### Finding the right biaxial strain in the (001) plane for a chosen volume per atom in CoNi3Si2Ge2 (Pm)

For CoNi3Si2Ge2 (Pm), the aim is a volume per atom of 12.554 Å³, within 0.030 Å³. The question is what biaxial strain in the (001) plane gets there, and PBEsol calculations in VASP 6.6.1 answer it. Here the choice is restricted: a run can be set up at -1.2, 0, +1.2 and +2.4 %, but nowhere else.

To begin with, a calculation at −1.2 % yields 12.201 Å³. The result so far is too low, and physics points the way: stretching a crystal usually gives it more volume. Moving accordingly to +1.2 % gives 12.495 Å³. Heading the right way but not yet there, the next calculation goes on to +2.4 %. It returns 12.640 Å³. No available setting hits the target. Between the neighbouring settings +1.2 % and +2.4 %, the results bracket 12.554 Å³ without either being close enough. Of the pair, +1.2 % comes nearest, at 12.495 Å³. Drawing a straight line between the two results suggests the target would be met at about +1.7 %.